We have 11 crystals of four elements. We want one with a formation energy of -2.58 eV/atom, give or take 0.09 eV/atom. Each candidate is calculated in turn with PBEsol in VASP 6.6.1. Earlier calculations give the mean nearest-neighbour distance of each candidate. The table lists these values.

```
candidate     structure  mean nearest-neighbour distance (Å)
TiCd2SnO6            R3                                 2.02
Cu4SeSO2           P2_1                                 2.05
Zn2Be3Cd2Se7        R3m                                 2.33
Sr4SnPbO8          C2/m                                 2.17
Cr4FeNiS8         F-43m                                 2.21
MgZn2Cd3Te6        P31m                                 2.70
AlNiRuMo           P4mm                                 2.54
MnCr3GaSn          P4mm                                 2.48
YScGa2O6             R3                                 2.01
YAl2InN4          I-4m2                                 2.03
Zr2GeSnO8          P2/m                                 2.00
```

The trend holds within crystals of four elements. Earlier results link a larger mean nearest-neighbour distance to a higher formation energy in most cases. So the mean nearest-neighbour distance guides the choice. We start with TiCd2SnO6. The result is -1.92 eV/atom. The last result is too high. So the next candidate has a smaller mean nearest-neighbour distance: Zr2GeSnO8, at 2.00 Å. It gives -2.59 eV/atom. This is the crystal we were looking for. Its result matches the target, -2.58 eV/atom.